Problem: find the biaxial strain in the (001) plane for which the strain normal to the plane of PdPtSe4 (P2_1/c) is −0.206 %, within 0.040 %. Method: calculations with optB88-vdW, carried out in CP2K. Only the settings -1, -0.5, +0.5 and +1 % are available for the runs, so the answer has to be one of these.

The first run, at +1 %, gives −0.396 %. It is known that a crystal that is stretched in a plane usually gets thinner across it. Since the value so far is too low, this points the search toward −0.5 %, and that setting gives 0.182 %. A linear estimate based on the last two runs gives about +0.51 %. Running at the nearest setting, +0.5 %, yields −0.210 %. This is within the tolerance of the target, so the search ends here.